Using LDA in VASP, we vary the biaxial strain in the (001) plane for In4Sb2AsP (I-4) until its mean nearest-neighbour distance comes to 2.6044 Å, within 0.0010 Å. The set of possible settings is limited to -1.5, -0.75, 0, +0.75 and +1.5 %.

The search begins with a run at 0 %, which gives 2.6157 Å. So far the result is too high, and stretching a crystal usually moves its atoms apart. That points to −1.5 % as the next setting. It gives 2.6050 Å. That is close enough to the target of 2.6044 Å, and the search stops.